### Finding the share of N replaced by P at which Sc2AlGa3N6 (P31m) reaches a target mean nearest-neighbour distance

Calculations with PBEsol in Quantum ESPRESSO are used to find the share of N replaced by P at which the mean nearest-neighbour distance of Sc2AlGa3N6 (P31m) equals 1.997 Å within 0.020 Å. The available settings are 0, 16.7, 50, 83.3 and 100 %. No other setting can be run.

Starting at 50 %, the result is 2.059 Å.
That lies above the target. To find the direction, a second run is made at 0 %, and it gives 1.943 Å.
By a straight line through the last two runs, the target lies at about 23 %. Taking the nearest setting, 16.7 %, the result is 1.993 Å.
Since the result is within the tolerance, the search ends.